**Target band gap of Sr2MgH6 (P-3m1): determination of the thickness of a film with (10-10) faces**

The thickness of a film with (10-10) faces is sought at which Sr2MgH6 (P-3m1) has a band gap of 3.15 eV within 0.01 eV. Each run is a PBE0@PBE calculation in GPAW 26.7.0. All calculations use structures relaxed earlier with PBEsol. Settings other than 4.7, 9.4, 14.1 and 18.7 Å are not available.

The search begins at 4.7 Å, giving 2.64 eV. The first run sat at one end of the settings and fell short of the target. Only one side is left to search, so 14.1 Å comes next, with 3.13 eV.

The change went the right way but not far enough. At 18.7 Å, further on, the result is 3.15 eV. This meets the target within the tolerance, and no further runs are needed.